This search targets a formation energy of −1.710 eV/atom, within 0.001 eV/atom, for Sr2ZnS3 (Pnma). The variable is the share of Sr replaced by Ba, and PBE calculations in CP2K supply each value. We restrict the runs to 0, 12.5, 62.5, 87.5 and 100 %, and no intermediate settings are computed.

A first run at 12.5 % returns −1.702 eV/atom. The value lies above the target. One run alone does not reveal the direction, so we try 87.5 % next and obtain −1.717 eV/atom.

From the last two runs, a linear estimate gives about 52 %. The nearest setting we can use is 62.5 %, which yields −1.710 eV/atom. With this result inside the tolerance, the search concludes.